Calculations with PET-MAD-S 1.6 in UPET determine which pressure brings the lattice parameter b of Ti3Bi4O12 (C2/m) to 5.3125 Å, within 0.0050 Å. The available settings are restricted to 0, 4, 8 and 12 GPa.

Starting point: 0 GPa, with a result of 5.4047 Å. So far the result is too high. It is known that pressure usually shortens the lattice parameters. The next setting is therefore 4 GPa, and it yields 5.3555 Å. By a linear estimate through the last two points, the target lies at about 7.5 GPa. The next run uses 8 GPa and yields 5.3270 Å. The value approached the target but did not reach it. The next setting, 12 GPa, lies further on and gives 5.3011 Å. Neither 8 GPa nor 12 GPa reaches the tolerance, although the target of 5.3125 Å lies between their results and the two settings are neighbours. The search therefore ends without a match. Closest: 12 GPa, with 5.3011 Å. By linear interpolation, the target would be reached at about 10.2 GPa.